# Finding the strain along [001] under uniaxial stress at which SrSe2C2N2 (C2/c) reaches a target band gap

To find the strain along [001] under uniaxial stress that brings the band gap of SrSe2C2N2 (C2/c) to 3.17 eV (tolerance 0.01 eV), we ran a series of PBEsol calculations in VASP. Within this study, runs can be made at -3.6, -2.4, -1.2 and 0 % and at no other setting.

The first run, at -2.4 %, gives 3.11 eV. A second run at -3.6 %, made because the first value was too low and the direction not yet known, yields 3.06 eV.

At -1.2 %, the setting closest to the linear estimate of -1.0 %, the result is 3.17 eV. The result agrees with the target of 3.17 eV within the tolerance, so the search stopped here.